## Choice of pressure for a target minimum direct gap in GaN (zinc blende)

The pressure at which the minimum direct gap of GaN (zinc blende) equals 1.70 eV, to within 0.01 eV, is found by calculations in CP2K 2026.2 with PBE. Admissible settings: 0, 2, 4, 6 and 8 GPa. No intermediate values can be computed.

At 0 GPa, the first run yields 1.45 eV. The first run, made at the end of the available range, gave too low a value. This leaves the settings on one side only. Of these, 2 GPa is next, and it yields 1.53 eV. A straight line through the last two runs reaches the target at about 6.2 GPa. The nearest available setting is 6 GPa, which gives 1.66 eV. A line through the last two points meets the target at about 7.2 GPa. The run at 8 GPa, the nearest setting, yields 1.73 eV. No setting meets the tolerance. The target 1.70 eV lies between the results for 6 GPa and 8 GPa, which are neighbours, but neither result is close enough. The closest is 8 GPa, with 1.73 eV. A straight line between the two results reaches the target at about 7.1 GPa.